Calculations with r2SCANh in VASP were run on one candidate at a time to find which of 13 crystals of space group P6_3/mmc had a band gap of 3.03 eV, within 0.09 eV. The geometries had been relaxed with a different method, PBE, prior to these calculations. The table below gives the known mean atomic mass of each candidate.

<table>
<tr><th>candidate</th><th>mean atomic mass (u)</th></tr>
<tr><td>ScInO3</td><td>41.55</td></tr>
<tr><td>GaAgO2</td><td>52.40</td></tr>
<tr><td>BaMnO3</td><td>48.05</td></tr>
<tr><td>LiGaO2</td><td>27.17</td></tr>
<tr><td>AlInO3</td><td>37.96</td></tr>
<tr><td>BaSrMn2O6</td><td>43.08</td></tr>
<tr><td>ScN</td><td>29.48</td></tr>
<tr><td>SrMnO3</td><td>38.11</td></tr>
<tr><td>CuScO2</td><td>35.12</td></tr>
<tr><td>GaInO3</td><td>46.51</td></tr>
<tr><td>GaCuO2</td><td>41.32</td></tr>
<tr><td>AlCuO2</td><td>30.63</td></tr>
<tr><td>InCuO2</td><td>52.59</td></tr>
</table>

The choice was guided by earlier results for crystals of space group P6_3/mmc: in most of them, a higher mean atomic mass came with a smaller band gap.

1. Starting with GaAgO2, the result was 1.75 eV.
2. To bring the value up toward the target, GaCuO2 was taken next for its lower mean atomic mass of 41.32 u. The result was 1.91 eV.
3. The value was too low. The search moved to a lower mean atomic mass with AlCuO2 (30.63 u), which gave 3.01 eV.

Its result lay close enough to the target of 3.03 eV, so this was the crystal that was looked for.